Searching crystals that contain tin for a target band gap

Using HSE06 in VASP, we go through 9 crystals that contain tin one by one, looking for a band gap of 0.993 eV within 0.200 eV. Before these calculations, all structures were relaxed with PBE. The mean atomic mass of each candidate is known beforehand and is shown below.

```json
[
  {"candidate": "TiSnPb2O6", "structure": "I4/m", "mean atomic mass (u)": 68},
  {"candidate": "SiSnP2", "structure": "P3m1", "mean atomic mass (u)": 52},
  {"candidate": "BaSrHfSnO6", "structure": "Pmmm", "mean atomic mass (u)": 62},
  {"candidate": "Cs4SnPBr3", "structure": "P-6m2", "mean atomic mass (u)": 102},
  {"candidate": "Ti2SnPbO6", "structure": "P4/mmm", "mean atomic mass (u)": 52},
  {"candidate": "TiSnPb2O6", "structure": "Pmm2", "mean atomic mass (u)": 68},
  {"candidate": "CsRbSn2I6", "structure": "P4/mmm", "mean atomic mass (u)": 122},
  {"candidate": "Sr6SnPbO2", "structure": "Fm-3m", "mean atomic mass (u)": 88},
  {"candidate": "Sr2HfSnO6", "structure": "Fm-3m", "mean atomic mass (u)": 57}
]
```

Earlier results for crystals that contain tin show that those with a higher mean atomic mass mostly have a smaller band gap, which helps choose where to look next. The first candidate is SiSnP2, and its band gap comes out as 1.355 eV. The result is too high, so the next mean atomic mass should be higher. BaSrHfSnO6 has 62 u. It gives 4.773 eV. The step to BaSrHfSnO6 went against expectations and away from the target. The mean atomic mass alone does not decide the outcome, and we continue from here. Being too high, this points towards a higher mean atomic mass. The candidate CsRbSn2I6, with a mean atomic mass of 122 u, gives 1.000 eV. That fits the target of 0.993 eV, so this crystal is the answer.